### Finding the biaxial strain in the (0001) plane at which Hf7CN6 (R-3m) reaches a given strain normal to the plane

At which biaxial strain in the (0001) plane does the strain normal to the plane of Hf7CN6 (R-3m) reach −0.89 %, within 0.20 %? Calculations with PET-OMat-S in UPET 0.3.1 answer this. We can run at -2, -1, +1 and +2 % and at no other setting.

First result: 1.70 %, at −2 %.

Because a crystal that is stretched in a plane usually gets thinner across it, a result that is too high points to +1 %. That run gives −0.82 %. The target, −0.89 %, is met within tolerance, and the search ends.